At what biaxial strain in the (10-10) plane does the strain normal to the plane of Zn2TeSe (P3m1) come to 0.9 %, within 0.2 %? To answer this, we carried out Stillinger-Weber calculations with LAMMPS 22 Jul 2025. The setting can take only the values -2, -1, +1 and +2 %, and no other values were available for the calculations.

Starting at +2 %, we obtain −1.6 %.

At this point the value is too low. It is known that a crystal that is stretched in a plane usually gets thinner across it. Following this, we chose +1 %, which gives −0.8 %.

A straight line through the last two runs reaches the target at about −1.1 %. The nearest available setting is −1 %, which gives 0.9 %.

This is within the tolerance, so the search is complete.